# Picking one of the crystals of space group C2/c that contain nitrogen by its effective hole mass

The task is to find which of 13 crystals of space group C2/c that contain nitrogen has an effective hole mass of 0.37 mₑ, within 0.02 mₑ. The effective hole mass is calculated one candidate at a time with PBE in VASP.

Earlier calculations give the band gap for every candidate, listed here:

| candidate | band gap (eV) |
|---|---|
| Ca3Ga2N4 | 1.92 |
| ScInN2 | 1.55 |
| YScGaN3 | 0.97 |
| Sc2AlN3 | 0.56 |
| YScAlN3 | 0.59 |
| ScAlGaN3 | 1.98 |
| ScGaInN3 | 1.50 |
| Ca3In2N4 | 0.84 |
| Ca3Sc2N4 | 2.27 |
| Mg3Ga2N4 | 1.39 |
| Mg3Sc2N4 | 1.80 |
| Ca3Al2N4 | 2.54 |
| ScAlInN3 | 2.00 |

For crystals of space group C2/c that contain nitrogen, earlier results suggest a trend: the band gap and the effective hole mass tend to rise together, so those with a larger band gap mostly have a larger effective hole mass. This guides which one to pick. The search begins with YScGaN3. Its effective hole mass is 0.29 mₑ. That is too low, so the next candidate should have a larger band gap: Mg3Ga2N4, with a band gap of 1.39 eV. It gives 0.37 mₑ. That is close enough to 0.37 mₑ, so the search stops with this crystal.